Runs with PET-MAD-S 1.6 in UPET are used to find the strain along [100] under uniaxial stress at which Zr2HfNbO8 (Pmm2) has a transverse strain of 0.82 %, to within 0.10 %. Calculations are available only at the following settings: -3, -1.5, +1.5 and +3 %.

Starting at +3 %, the result is -0.88 %. The next run uses -1.5 % and gives 0.48 %. This choice follows from the value so far being too low, since a crystal that is stretched in one direction usually shrinks across it. On a straight line through the two latest runs, the target falls at about -2.6 %. At -3 %, the nearest setting, the value is 1.02 %. Neither -3 % nor -1.5 %, which are neighbouring settings, gives a result within the tolerance, although the target of 0.82 % lies between their values. The better of the pair is -3 %, giving 1.02 %. Interpolating linearly, the target would be met at about -2.4 %.